Calculations with PBEsol in Quantum ESPRESSO 7.5 determine at which biaxial strain in the (001) plane the mean nearest-neighbour distance of La3Al2FeO9 (P4/mmm) comes to 2.0013 Å within 0.0030 Å. The available settings are limited to -3.6, -2.4, -1.2 and 0 %.

Our starting point is 0 %, with a result of 2.0427 Å.

We know that stretching a crystal usually moves its atoms apart. As the present value is too high, the search continues with −2.4 % and obtains 2.0104 Å.

A linear estimate from the last two runs places the target near −3.1 %. We run the closest available setting, −3.6 %, and obtain 1.9940 Å.

None of the available settings gives a result within the tolerance. The results for the neighbours −3.6 % and −2.4 % enclose the target of 2.0013 Å, and −3.6 % lies nearest with 1.9940 Å. Interpolating linearly between them gives roughly −3.1 % for the target.